For Mg2SiO4 (spinel), what biaxial strain in the (001) plane gives a mean nearest-neighbour distance of 1.776 Å within 0.001 Å? Calculations with PBEsol, done in VASP, will tell us. The available settings are -3, -2, -1 and 0 %. Any answer therefore has to be one of these values.

At 0 %, the starting point, the calculation yields 1.785 Å. The result so far is too high. Since stretching a crystal usually moves its atoms apart, the next setting should lie on the side that corrects this, so we ran -2 %, which gave 1.767 Å. The last two runs define a straight line, and it meets the target at about -1.0 %. Since -1 % is the nearest setting we can use, we run there and find 1.776 Å. This result meets the target within the tolerance, so we stopped the search at this point.